### Search for the pressure at which CdSnSe2 (P-6m2) reaches a target lattice parameter a

The pressure at which the lattice parameter a of CdSnSe2 (P-6m2) equals 4.02 Å within 0.02 Å is sought. Calculations are carried out with r2SCAN+rVV10 in VASP. Only the settings 0, 1.5, 3 and 6 GPa are available for runs.

The first run is made at 6 GPa and gives 3.84 Å.
The value obtained so far is too low. Since pressure usually shortens the lattice parameters, the next run is made with 3 GPa, which gives 4.03 Å.
With this result inside the tolerance, the search is complete after two runs.